# Candidates from crystals of four elements with a target band gap

To find which of 13 crystals of four elements reaches a band gap of 3.296 eV within 0.100 eV, the band gap is calculated for one candidate after another with PBE in Quantum ESPRESSO 7.5. The crystal structures had been relaxed beforehand with PBEsol.

Known values of mean atomic mass for the candidates:

| candidate | structure | mean atomic mass (u) |
|---|---|---|
| Sc2AlInO6 | Cm | 33 |
| Mg4ZnCdO6 | P-3m1 | 31 |
| NiPtSiGe | Pmn2_1 | 89 |
| Hf3Ti2Nb2C7 | Imm2 | 64 |
| NbSi6Ge2C5 | R3m | 33 |
| Al2GaInSb4 | Pmm2 | 91 |
| Li6NbAsO8 | P2 | 21 |
| ZrTi2Pb3O9 | Cmm2 | 64 |
| ZrNb2PdSi4 | Pm | 62 |
| YSc2Ga3N6 | P3m1 | 39 |
| Al2Ga3In3As8 | Pm | 75 |
| YSc2InO6 | Cm | 39 |
| TaNbMoSi6 | P2 | 60 |

Trend from earlier results, limited to crystals of four elements: higher mean atomic mass, mostly smaller band gap. Candidates are picked accordingly. First calculated: TaNbMoSi6, at 0.000 eV. This is too low, so the next candidate has a lower mean atomic mass: Li6NbAsO8, with 21 u. It gives 3.248 eV. This is the crystal sought, and the search ends.